Which of 14 crystals that contain vanadium has a transverse speed of sound of 2.4 km/s, within 0.1 km/s? We calculated the transverse speed of sound with r2SCAN in the unnamed plane-wave code, one candidate at a time. The following table gives the mean nearest-neighbour distance of the candidates, taken from earlier calculations.

| candidate | structure | mean nearest-neighbour distance (Å) |
|---|---|---|
| VB2 | P6/mmm | 1.91 |
| Ti2VCN2 | I4/mmm | 2.08 |
| V2FeMo | Heusler | 2.56 |
| VN | rock salt | 2.05 |
| ZrTaV4 | Pmma | 2.64 |
| VWGe | I4mm | 2.66 |
| VMoC | I-4m2 | 2.00 |
| HfVMoC2 | R3m | 2.13 |
| TiVSi2 | Pmmm | 2.55 |
| VWSi4 | P4/mmm | 2.54 |
| VMoSiGe3 | Cm | 2.62 |
| VWC | I-4m2 | 2.01 |
| VWC2 | Pmm2 | 2.15 |
| ZrVMo2 | P2/m | 2.67 |

Earlier results establish a tendency within crystals that contain vanadium: those with a larger mean nearest-neighbour distance mostly have a lower transverse speed of sound. The candidates were chosen with this in mind. We began with HfVMoC2, for which the transverse speed of sound is 3.9 km/s. As the result exceeds the target, we turned to a crystal with a larger mean nearest-neighbour distance, namely VWSi4 (2.54 Å), which yields 5.0 km/s. Contrary to the rule of thumb, the result for VWSi4 moved away from the target, indicating that the mean nearest-neighbour distance is not the only factor. Since the result is too high, ZrVMo2, whose mean nearest-neighbour distance is larger at 2.67 Å, was calculated next, giving 2.4 km/s. This agrees with the target of 2.4 km/s within the tolerance, so this crystal is the one sought, identified after three runs.